Screening of point defects in crystals that contain sulfur by change in volume per atom

A crystal with a change in volume per atom of 4.688 % (tolerance 0.200 %) is sought among 10 point defects in crystals that contain sulfur. Each candidate is calculated in turn, using MACE-MPA-0+D3(BJ) in MACE.

Earlier calculations give the distance to the site's neighbours of all candidates. They are collected in the following table.

| candidate | crystal structure | defect | mean distance to neighbours (Å) |
|---|---|---|---|
| GaIn3Se2S2 | P3m1 | Br-doped, cell of 32 atoms | 2.6646 |
| GaInSeS | P3m1 | Br-doped, cell of 32 atoms | 2.7946 |
| Ti2SnS6 | P-3m1 | 16.7% Bi | 3.0649 |
| InS | R3m | Sb-doped, cell of 28 atoms | 2.7671 |
| ZnHgS2 | P3m1 | In-doped, cell of 32 atoms | 2.4764 |
| Hg5Te2Se2S | Cm | Ga-doped, cell of 30 atoms | 2.5309 |
| HfSn2SeS5 | P3m1 | 20% Sb | 3.0590 |
| WMoSe3S | P3m1 | Bi-doped, cell of 24 atoms | 2.7346 |
| ZrHf2S6 | P-3m1 | As-doped, cell of 36 atoms | 2.7220 |
| ZrSnS4 | P-3m1 | Ti-doped, cell of 24 atoms | 2.4582 |

Previous results show that, for point defects in crystals that contain sulfur, the distances to the site's neighbours and changes in volume per atom mostly rise together: a larger distance to the site's neighbours goes with a larger change in volume per atom. The choice was made accordingly.

First run, Ti-doped ZrSnS4: change in volume per atom -1.711 %. Below target, hence a candidate with a larger distance to the site's neighbours: HfSn2SeS5 with 20% Sb (distance to the site's neighbours 3.0590 Å) gives 4.729 %. This result meets the target of 4.688 %, so the crystal sought has been found, after two runs.